This report tracks a search among 10 crystals of three elements for a band gap of 3.25 eV within 0.10 eV, using PBE in GPAW 26.7.0 with local orbitals, one candidate per run.

For guidance, the table gives the mean atomic mass of every candidate, already known.

| candidate | structure | mean atomic mass (u) |
|---|---|---|
| Ge2N2O | Cmc2_1 | 37.85 |
| Ti2GeO6 | C222 | 29.37 |
| GaAlAs2 | R3m | 61.64 |
| SrCd2Sb2 | P-3m1 | 111.19 |
| GeSnO4 | P2_1 | 42.56 |
| HfWO5 | Pc | 63.19 |
| HfSn3F10 | Pmmm | 51.76 |
| SiGe2Sn | P3m1 | 73.01 |
| GePb2C | P6_3mc | 124.76 |
| Pb2TeS | P-4m2 | 143.51 |

The choice is guided by earlier results for crystals of three elements: there, a higher mean atomic mass mostly means a smaller band gap. The first calculation, for Pb2TeS, gives 0.27 eV. Below target. The next candidate, GaAlAs2, has a lower mean atomic mass of 61.64 u and gives 0.71 eV. The value falls short, so we choose a lower mean atomic mass. Ti2GeO6, with 29.37 u, gives 3.54 eV. Linear estimate from the last two results: mean atomic mass about 32.68 u. Nearest remaining: Ge2N2O, with 37.85 u, giving 2.55 eV. With all four runs done, the search has not reached its target of 3.25 eV. The mean atomic mass sought should fall between 29.37 u and 37.85 u, as the results and the search rule indicate, but the untried candidates all lie outside that range. The closest value, 3.54 eV, belongs to Ti2GeO6.